**A prescribed density for CdF2 (fluorite) and the pressure required to reach it**

The aim is to find the pressure that brings the density of CdF2 (fluorite) to 6.495 g/cm³, within 0.010 g/cm³. This is done by a sequence of calculations with PET-MAD-S 1.6 in UPET 0.3.1. The settings open to calculation are restricted to 0, 1.5, 3 and 4.5 GPa.

The starting point is 0 GPa, for which 6.407 g/cm³ is found. Because the current result is too low and pressure raises the density, the search proceeds to 1.5 GPa. The value found there is 6.490 g/cm³. Since this falls within the tolerance, the search is complete, two runs having been made.